Goal: a minimum direct gap of 1.13 eV, within 0.10 eV, among 9 crystals of three elements. The minimum direct gap comes from rVV10 calculations in VASP 6.6.1, one candidate at a time. These calculations start from structures relaxed earlier with r2SCAN.

The candidates and their known mean atomic masses are:

\begin{tabular}{lrr}
\hline
candidate & structure & mean atomic mass (u) \\
\hline
TlAgTe & Pnma & 146.6 \\
BaZrS3 & Pnma & 64.9 \\
Li7BiO6 & R3 & 25.3 \\
K2PtCl4 & P4/mmm & 59.3 \\
SrSO3 & P2\_1/m & 33.5 \\
SnSiO4 & P2\_1/c & 35.1 \\
LuCuO2 & R-3m & 67.6 \\
Zn2SeS & P3m1 & 60.4 \\
Li7TaO6 & R3 & 23.3 \\
\hline
\end{tabular}

For crystals of three elements, earlier results suggest that a higher mean atomic mass mostly goes with a smaller minimum direct gap, and the choice of candidates follows this.

The first candidate is BaZrS3, and its minimum direct gap comes out as 0.76 eV. That is too low, so the next candidate should have a lower mean atomic mass: K2PtCl4, with 59.3 u. It gives 1.73 eV. Above target. The next choice is Zn2SeS, with a higher mean atomic mass of 60.4 u, giving 1.15 eV. The search is complete after three runs, since this crystal is the one that was looked for.